# Finding the biaxial strain in the (001) plane at which TiMo3Te4Se4 (Pm) reaches a target density

The task is to bring the density of TiMo3Te4Se4 (Pm) to 6.798 g/cm³, within 0.010 g/cm³, by changing the biaxial strain in the (001) plane. Each run is a rev-vdW-DF2 calculation in VASP 6.6.1. The choice is limited to -1.2, 0, +1.2 and +2.4 %. A run at a setting in between is not possible.

The first setting is 0 %. It gives 6.881 g/cm³. The last run gives a value that is too high. The next setting follows from the fact that stretching a crystal usually lowers its density. It is +1.2 %, and it gives 6.793 g/cm³. This is close enough to 6.798 g/cm³. The search ends after two runs. To hit 6.798 g/cm³ exactly, the setting would be about +1.13 %, interpolated between the runs.